### A screen of sheets that contain cadmium by ionisation energy

Our aim was to find a candidate among 10 sheets that contain cadmium with an ionisation energy within 0.20 eV of 7.69 eV. The calculations were done one crystal at a time in GPAW 26.7.0 with r2SCAN+D3(BJ). For each candidate, the band gap is known from previous calculations:

```
candidate                     form  band gap (eV)
Cd2I3Cl                   3 layers           2.48
MgCd2Cl6                  3 layers           4.58
CdGeBr6                   2 layers           1.79
Zn3CdCl8                  2 layers           4.90
ZnCdH4O4              single layer           2.87
CaCdCl4               single layer           4.85
CdH2O2                    4 layers           2.41
CdI2                      3 layers           2.76
CdBr2      turned 180°, Br over Br           3.79
CdCl2                     4 layers           4.28
```

Previous results for sheets that contain cadmium suggest that the band gap and the ionisation energy tend to rise together: a larger band gap mostly means a higher ionisation energy. We let this guide our choice. The first candidate is CdGeBr6, and its ionisation energy comes out as 7.24 eV. That falls short of the target. Moving to a larger band gap, we tried CdH2O2 at 2.41 eV, which gives 4.51 eV. The result for CdH2O2 is further from the target than before, which the rule of thumb did not predict. The band gap is only part of the story, and the search goes on. Since the value lies below the target, CaCdCl4 is chosen for its larger band gap of 4.85 eV. It yields 8.42 eV. A linear estimate based on the last two results gives a band gap of about 4.39 eV. Of the remaining crystals, CdCl2 is closest at 4.28 eV, and its result is 8.31 eV. This is higher than we want, so we went to CdBr2, whose band gap of 3.79 eV is smaller. We get 7.57 eV. This crystal fits the target of 7.69 eV, and the search ends after five runs.